Goal: find the biaxial strain in the (001) plane at which the density of HfTi5Sn4 (P4/m) equals 7.637 g/cm³ to within 0.009 g/cm³. Method: PBEsol calculations in VASP. Only the following settings can be used in a run: -0.75, 0, +0.75 and +1.5 %.

Starting at 0 %, the calculation gives 7.701 g/cm³.

The next run uses +0.75 % and gives 7.636 g/cm³. This choice follows from two facts: the value so far is too high, and stretching a crystal usually lowers its density.

This result is within the tolerance, and the search ends after two runs.

If we interpolate between the runs, the setting for exactly 7.637 g/cm³ is about +0.738 %.